## Among crystals of the Cu3Au type, a crystal with the wanted product of resistivity and mean free path

We are looking among 14 crystals of the Cu3Au type for one with a product of resistivity and mean free path of 6.189 ×10⁻¹⁶ Ω m², to within 0.400 ×10⁻¹⁶ Ω m². Each candidate is calculated separately with PBEsol in VASP 6.6.1.

Before starting, it helps to have the volume per atom of each candidate at hand. These values come from earlier calculations:

```
candidate  volume per atom (Å³)
Cu3Rh                     12.00
Ca3Li                     36.12
PdPt3                     14.86
ScGa3                     16.59
AgPd3                     14.98
FeCu3                     11.50
MgAg3                     16.98
LaZn3                     20.97
ScIn3                     22.12
ScAl3                     16.89
AgIr3                     14.62
AgRh3                     14.24
Rh3Ru                     13.45
AgPt3                     15.26
```

Among crystals of the Cu3Au type, a larger volume per atom mostly goes with a larger product of resistivity and mean free path, according to earlier results. This tells us where to look first.

Our first calculation is for AgIr3: 4.962 ×10⁻¹⁶ Ω m².

The result is below the target. We move to a larger volume per atom and pick ScAl3 (16.89 Å³), which gives 13.143 ×10⁻¹⁶ Ω m².

A straight line through the last two results puts the target at a volume per atom of about 14.96 Å³. Of the candidates left, AgPd3 comes nearest (14.98 Å³), and it gives 6.360 ×10⁻¹⁶ Ω m².

The result lies within the tolerance, so this crystal is the one we wanted.